The task is to find the thickness of a film with (11-20) faces at which the electron affinity of LiAlO2 (R-3m) reaches 2.040 eV, within 0.020 eV. Calculations with HSE06@PBE in GPAW 26.7.0 answer this. The crystal structures had been relaxed with PBEsol before these calculations. Calculations are available only at 4.2, 5.6, 7 and 8.4 Å.

A first calculation at 8.4 Å yields 1.961 eV. A value that is too low came from the first run. That run used a setting at the end of the range. The remaining candidates all lie on one side. 7 Å comes next. The result is 2.034 eV. This is within the tolerance. The search ends here.